The goal here is to find, among 12 crystals that contain magnesium, a crystal with an effective electron mass of 0.664 mₑ, within 0.020 mₑ. Each candidate is calculated separately with LDA in CP2K 2026.2.

For each candidate we already have the minimum direct gap from previous calculations:

<table>
<tr><th>candidate</th><th>minimum direct gap (eV)</th></tr>
<tr><td>Mg2Zn2CdSe5 (I-4m2)</td><td>1.270</td></tr>
<tr><td>Mg4PbTe4Se (R3m)</td><td>1.542</td></tr>
<tr><td>MgTe2 (Pa-3)</td><td>0.923</td></tr>
<tr><td>La2MgTiO6 (P2_1/c)</td><td>3.372</td></tr>
<tr><td>MgSn5O6 (P4mm)</td><td>1.321</td></tr>
<tr><td>Mg5Se4S (R3m)</td><td>2.318</td></tr>
<tr><td>MgAlGa3CdSe8 (R3m)</td><td>0.555</td></tr>
<tr><td>MgS2 (Pa-3)</td><td>2.395</td></tr>
<tr><td>Mg2GaAgSe4 (I-42m)</td><td>1.136</td></tr>
<tr><td>Mg2ZnCdSeS3 (Cm)</td><td>1.821</td></tr>
<tr><td>MgZnO2 (Pmc2_1)</td><td>1.946</td></tr>
<tr><td>MgSn3O4 (Amm2)</td><td>1.967</td></tr>
</table>

For crystals that contain magnesium, a larger minimum direct gap has mostly gone together with a larger effective electron mass in earlier results, and this helps us decide which candidate to try.

For Mg2ZnCdSeS3, the first candidate, the calculated effective electron mass is 0.171 mₑ. The value lies below the target. We therefore choose a crystal with a larger minimum direct gap, namely MgS2 (2.395 eV), which gives 0.681 mₑ. This result meets the tolerance, so this crystal is the one we wanted.